Pressure needed for a chosen minimum direct gap in Si2GeO6 (C222)

At which pressure does the minimum direct gap of Si2GeO6 (C222) reach 6.71 eV, within 0.01 eV? Calculations with HSE06@PBE in GPAW 26.7.0 are used to find out. Before these calculations, the crystal structures were relaxed with PBE. Runs can be done only at 0, 2, 4, 6 and 8 GPa, and at no other settings.

The search opens with a run at 0 GPa. The result is 6.45 eV.

Run one used an extreme setting, and its value was too low. That leaves settings on one side only, and 4 GPa comes next, giving 6.62 eV.

Using a straight line through the two latest runs, the estimate is about 6.1 GPa. The nearest setting available is 6 GPa. Result: 6.68 eV.

The last step went the right way but not far enough, so the next run goes further, to 8 GPa. It gives 6.71 eV.

Close enough to 6.71 eV, so no further runs are needed.

Below is a summary of all runs, in the same order in which they were carried out.

```
pressure (GPa)  minimum direct gap (eV)
0                                  6.45
4                                  6.62
6                                  6.68
8                                  6.71
```